Among 10 crystals of space group P-62m, one with a density of 8.4 g/cm³ is sought. The tolerance is 0.2 g/cm³. Calculations run one by one with VASP 6.6.1 and PBEsol. The table gives the known mean atomic mass for every candidate.

```
candidate,mean atomic mass (u)
Zr3Cu3PdSi2,70
Mn2P,47
ZrRuP,74
KS,36
YGaSi,62
Ba2H3NO6,32
Mg2Be9Ga,17
Zr3HfCr2N6,53
SrSb,105
CoAuAs,110
```

Among crystals of space group P-62m, a higher mean atomic mass mostly goes with a higher density. This rule comes from earlier results. It is used to pick the next candidate.

Candidate one is Mg2Be9Ga. The calculated value is 2.5 g/cm³. This is below the target. The next candidate should have a higher mean atomic mass. The choice is ZrRuP (74 u), which gives 8.3 g/cm³. This crystal meets the target of 8.4 g/cm³. The search ends here.